The mean nearest-neighbour distance of Al4GaInAs6 (C222) depends on the biaxial strain in the (001) plane. Target: 2.4712 Å, tolerance 0.0020 Å. Each run is an r2SCAN calculation in VASP. Results can be obtained only for -1.2, 0, +1.2 and +2.4 %.

The first run is at -1.2 %. It gives 2.4621 Å. The last result was too low. The next step follows because stretching a crystal usually moves its atoms apart. It is +1.2 %, which gives 2.4826 Å. A straight line through the last two runs reaches the target at about -0.1 %. The nearest available setting is 0 %. It gives 2.4726 Å. The target was 2.4712 Å. This result is within the tolerance, so the search stops.